Finding the biaxial strain in the (001) plane that gives TiSiGe (F222) a chosen density

For TiSiGe (F222), I searched for the biaxial strain in the (001) plane that gives a density of 5.36 g/cm³ within 0.01 g/cm³, using calculations with PBE in CP2K. The settings available to me were -1, -0.5, 0, +0.5 and +1 %, and no others.

I began with a run at 0 %, which gave 5.41 g/cm³. The value so far was too high. Since stretching a crystal usually lowers its density, I moved to +1 %, which gave 5.32 g/cm³. From a linear estimate based on the last two runs, the target should be at about +0.56 %. I ran the closest available setting, +0.5 %, and got 5.36 g/cm³. Because this result is within the tolerance of the target, I did not need any further runs.

I have collected every run in the following table, keeping the order in which they were done.

| strain (%) | density (g/cm³) |
|---|---|
| 0 | 5.41 |
| 1 | 5.32 |
| 0.5 | 5.36 |